The aim was to find which of 12 crystals of space group I-4m2 had an electronic permittivity of 4.5, within 0.1. The electronic permittivity was calculated for one candidate at a time with PBEsol in VASP. The table below records the band gap of each candidate, taken from earlier calculations.

\begin{tabular}{lr}
\hline
candidate & band gap (eV) \\
\hline
ZrSiO4 & 3.36 \\
ZrSnO4 & 3.24 \\
Y2VPO8 & 3.03 \\
ZrGeO4 & 3.07 \\
Mg2Zn2CdSe5 & 1.36 \\
HfTiSiSnO8 & 2.65 \\
Mg3Te2S & 2.02 \\
Al4GaAs3P2 & 1.35 \\
HfGeO4 & 3.03 \\
Y2AsPO8 & 4.22 \\
Mg3TeSe2 & 1.95 \\
TaAlO4 & 2.28 \\
\hline
\end{tabular}

Earlier results for crystals of space group I-4m2 showed that those with a larger band gap mostly had a lower electronic permittivity. This trend guided the choice of candidates.

The first calculation, for Mg2Zn2CdSe5, returned 6.3. Too high. A larger band gap was sought, and TaAlO4, at 2.28 eV, gave 4.5. This was the crystal sought, and the search for 4.5 ended after two runs.